Here the candidates are 15 crystals that contain calcium, and the target is a longitudinal speed of sound of 5.45 km/s within 0.10 km/s. We compute it with PBEsol in VASP for one crystal at a time. Before starting, it helps to collect what earlier calculations tell us about the volume per atom of each candidate:

\begin{tabular}{lr}
\hline
candidate & volume per atom (Å³) \\
\hline
Ca4ZnCdN4 (Cmmm) & 16.3 \\
CaAlSbO (P6\_3mc) & 21.3 \\
Ca2MgSO6 (Fm-3m) & 9.8 \\
CaZn2SeS2 (Imm2) & 23.2 \\
SrCaPd4P4 (Cmmm) & 16.7 \\
CaMg2C3N6 (C2/m) & 11.9 \\
CaCO3 (R-3c) & 12.2 \\
Ca2AsI (R-3m) & 29.9 \\
BaCaC2O6 (R-3m) & 13.9 \\
CaAg2GeO4 (I-42m) & 15.0 \\
Ca3PbS4 (Pm-3m) & 23.4 \\
CaMgGe2O6 (R-3) & 12.3 \\
Ca3GeO (Pm-3m) & 20.4 \\
CaAg2S2 (P-3m1) & 19.8 \\
NaCaP (P-62m) & 22.2 \\
\hline
\end{tabular}

For crystals that contain calcium, earlier results suggest a simple rule: a larger volume per atom usually means a lower longitudinal speed of sound. We let this rule steer the search. The first calculation, for CaMg2C3N6, gives 7.26 km/s. The value exceeds the target, so CaAg2S2, with a larger volume per atom of 19.8 Å³, comes next and gives 4.55 km/s. From the last two results, a linear estimate gives a volume per atom of about 17.2 Å³. Among the crystals not yet calculated, SrCaPd4P4 is closest with 16.7 Å³. Its result is 5.40 km/s. We have found the crystal we were looking for, after three runs.